Si2GeC (R3m): thickness of a film with (11-20) faces required for a given surface energy

For Si2GeC (R3m), the thickness of a film with (11-20) faces giving a surface energy of 0.83 J/m², to within 0.01 J/m², was sought through a series of calculations with PBEsol in Quantum ESPRESSO 7.5. Only the settings 5, 6.7, 8.4 and 10 Å were open to calculation.

The first run, at 6.7 Å, gave 0.77 J/m². The result fell short of the target, but one run alone did not indicate the direction. A second run at 8.4 Å gave 0.66 J/m². The last step had gone the wrong way, so the next run was made on the other side, at 5 Å. It gave 0.83 J/m². This was within the tolerance, and the search ended.